# Search for a target band gap among crystals of space group R3

Question: which of the 12 crystals of space group R3 has a band gap of 2.67 eV, within 0.20 eV? I calculate the band gap with WC in Quantum ESPRESSO, one candidate at a time. The structures were relaxed beforehand with r2SCAN, not with the method used here.

The mean atomic mass is already known for every candidate:

| candidate | mean atomic mass (u) |
|---|---|
| FeRuBi2O6 | 67 |
| Sc2AlInO6 | 33 |
| Y2GaInO6 | 46 |
| LaFeBi2O6 | 71 |
| Ge4P7N | 43 |
| Ge4P5N3 | 41 |
| Li2TaBiO6 | 50 |
| LaSc2AlO6 | 35 |
| FeRuSb2O6 | 50 |
| Sc3GaO6 | 30 |
| Y2GaTlO6 | 55 |
| Sc2AlBiO6 | 42 |

My choice follows earlier results for crystals of space group R3, in which a higher mean atomic mass mostly came with a smaller band gap.

I begin with Li2TaBiO6 and get 1.66 eV. That is below the target. I move to a lower mean atomic mass and take Sc2AlBiO6 (42 u), which gives 2.76 eV. It matches 2.67 eV within the tolerance, so this is the crystal I wanted.